Using the unnamed code with r2SCAN, we calculate the formation energy of 14 crystals that contain hafnium, one at a time, until one reaches -2.1572 eV/atom within 0.1000 eV/atom. For each candidate, the mean nearest-neighbour distance is already known from earlier calculations:

```
candidate             mean nearest-neighbour distance (Å)
CsLaZrHfO6 (Amm2)                                  2.2104
HfZnPd6 (P4/mmm)                                   2.7452
Zr2HfTiO8 (P-4m2)                                  2.0238
HfTa2CrW2 (C2/m)                                   2.7115
ZrHf3Si4Se2S2 (I4mm)                               2.6257
LaHfNO2 (I2_12_12_1)                               2.1750
HfTe (WC type)                                     2.8971
HfTaC2 (P-3m1)                                     2.2984
BaSrHfSnO6 (P4/nmm)                                2.2221
HfZnBi (Pmmn)                                      2.9428
HfTi2VSi8 (Cm)                                     2.4870
Hf3Sn3P5N3 (P-6)                                   2.2158
Hf3Ta5C8 (R-3m)                                    2.2500
HfMoCO (P3m1)                                      2.2235
```

Among crystals that contain hafnium, a larger mean nearest-neighbour distance has mostly gone with a higher formation energy in earlier results. We use this to pick candidates.

Our first calculation, for HfTa2CrW2, yields 0.1422 eV/atom.

To bring the value down, the search moves to a smaller mean nearest-neighbour distance and takes LaHfNO2 (2.1750 Å), which gives -3.1084 eV/atom.

A linear estimate from the last two points suggests a mean nearest-neighbour distance near 2.3320 Å. Of those left, HfTaC2, at 2.2984 Å, comes closest and yields -0.5160 eV/atom.

By a linear estimate the target lies at a mean nearest-neighbour distance of about 2.2203 Å. BaSrHfSnO6 (2.2221 Å) is the nearest candidate left and gives -3.0495 eV/atom.

Drawing a straight line through the latest two results gives a mean nearest-neighbour distance of about 2.2490 Å. We calculate Hf3Ta5C8 (2.2500 Å) and obtain -0.9267 eV/atom.

The value is above the target. The next candidate should have a smaller mean nearest-neighbour distance. HfMoCO has 2.2235 Å, and it gives -1.0725 eV/atom.

No crystal matching the target of -2.1572 eV/atom was found. Following the search rule, the results point to a mean nearest-neighbour distance between 2.2221 Å and 2.2235 Å, yet no untried candidate lies in that interval. The closest result was for BaSrHfSnO6, at -3.0495 eV/atom.